### Picking a candidate from crystals that contain ruthenium with a given density

Out of 13 crystals that contain ruthenium, the goal is one with a density of 18.152 g/cm³, within 0.400 g/cm³. Candidates are calculated one after another with r2SCAN in VASP.

Here are the candidates with their mean atomic mass, which is known beforehand.

| candidate | mean atomic mass (u) |
|---|---|
| NbAlCoRu (P4mm) | 69.97 |
| ZrRu2N3 (P-3m1) | 55.90 |
| TaRu (R-3m) | 141.01 |
| ZrRu2 (P6_3/mmc) | 97.79 |
| PtIrRuW (Pmm2) | 168.05 |
| TiCo3Ru3Mo (P4mm) | 77.98 |
| TaRuO4 (Pmmm) | 57.67 |
| AlCu2Ru (Heusler) | 63.79 |
| Ta4RuOs3 (C2) | 174.44 |
| TaRuCN (P6_3mc) | 77.01 |
| Ru4GeP (P4mm) | 84.65 |
| CaRu2PbO6 (I-42m) | 54.54 |
| PdRuGe2 (Pmc2_1) | 88.19 |

A rule of thumb from earlier work on crystals that contain ruthenium: where the mean atomic mass is higher, the density is mostly higher. This guides the choice here.

First up is PdRuGe2, with a density of 9.544 g/cm³. The result is below the target, so I moved to a crystal with a higher mean atomic mass, namely Ta4RuOs3 (174.44 u). That gives 18.026 g/cm³. So this crystal is the one, found after two runs.